The aim is to identify the strain along [0001] under uniaxial stress for which the volume per atom of TaAgO3 (R-3c) equals 11.957 Å³ to within 0.005 Å³. This is addressed by calculations with VASP 6.6.1 at the PBEsol level. Runs can be carried out at -1.5, -0.75, 0, +0.75 and +1.5 % and at no other settings.

At +0.75 %, a value of 11.997 Å³ is obtained. The last value was found to be too high. This points to the side of -0.75 %, because stretching a crystal usually gives it more volume, and a value of 11.948 Å³ was obtained with that setting. With the target between the values obtained at -0.75 % and +0.75 %, the next run is placed at 0 % and gives 11.972 Å³. Between the neighbouring settings -0.75 % and 0 %, the calculated values enclose the target of 11.957 Å³, yet neither is close enough to it. Of the two, -0.75 % is closer, giving 11.948 Å³. The target is estimated by linear interpolation to be reached near -0.47 %.

The calculations discussed in this section are collected below, listed in the order in which they were made.

\begin{tabular}{lr}
\hline
strain (\%) & volume per atom (Å³) \\
\hline
0.75 & 11.997 \\
-0.75 & 11.948 \\
0 & 11.972 \\
\hline
\end{tabular}